Finding a crystal with a required band gap among crystals of three elements

The task is to find, among 13 crystals of three elements, a crystal whose band gap is 2.966 eV, allowing a deviation of 0.200 eV. We calculate the candidates one after another with DD-RSH-CAM in VASP 6.6.1. These calculations start from crystal structures that had been relaxed with r2SCAN.

Before we begin, we collect the known values of mean atomic mass for all candidates in a table.

```
candidate,structure,mean atomic mass (u)
Ta3NbO10,P1,57
In2TeS2,I4_1md,84
Al5InSb6,C222,82
Sr2CaS3,P-3m1,52
BaMoO4,I4_1/a,50
HfSnO4,Pnc2,60
AgGaS2,P3m1,60
SiSn2N4,P2_1/m,46
NbInO4,P2/c,45
AlGa3P4,Amm2,45
LiNbO3,R3c,30
Si2N2O,Cmc2_1,20
KTaO3,cubic perovskite,54
```

To choose among the candidates, we can draw on earlier results for crystals of three elements. In these, crystals with a higher mean atomic mass mostly have a smaller band gap.

Our starting candidate is Ta3NbO10, whose band gap is found to be 5.166 eV. The result exceeds the target. Following the rule of thumb, we move to a higher mean atomic mass and calculate In2TeS2, whose mean atomic mass is 84 u. The result is 2.923 eV. This is the crystal we were looking for, and the search ends here after two runs.